Matching a target formation energy within crystals that contain cadmium

I want to find which of 11 crystals that contain cadmium has a formation energy of -0.252 eV/atom, within 0.060 eV/atom. I calculate the formation energy one candidate at a time with SevenNet-0+D3(BJ) in SevenNet 0.13.0.

The mean nearest-neighbour distance of each candidate is known from earlier calculations:

```
candidate,structure,mean nearest-neighbour distance (Å)
Mg2CdCl6,P-31m,2.5289
CdH2O2,Cm,1.2428
MgCdH4O4,C2/m,1.2187
CdSnO2,I4mm,2.1724
ZnBe2Cd3Te6,P1,2.5322
HgCdTe2,Cm,2.8287
ZnCd2Se3,Imm2,2.5224
Zn5CdO6,Amm2,1.9034
CdHg4Se5,I-4m2,2.6721
MgCdSn2O6,R3,2.0791
CdS,wurtzite,2.5422
```

Among crystals that contain cadmium, a larger mean nearest-neighbour distance has mostly gone with a higher formation energy in earlier results, so I let that guide which candidate to try.

1. The first run, on ZnBe2Cd3Te6, gives -0.331 eV/atom.
2. Too low, so I move to a larger mean nearest-neighbour distance and pick CdS (2.5422 Å). The result is -0.678 eV/atom.
3. CdS did not behave as the rule of thumb predicts and moved the value away from the target. I conclude that the mean nearest-neighbour distance is not everything and continue. To bring the value up I go to a larger mean nearest-neighbour distance: HgCdTe2 at 2.8287 Å gives -0.231 eV/atom.

I stopped here, since this crystal fits the target of -0.252 eV/atom.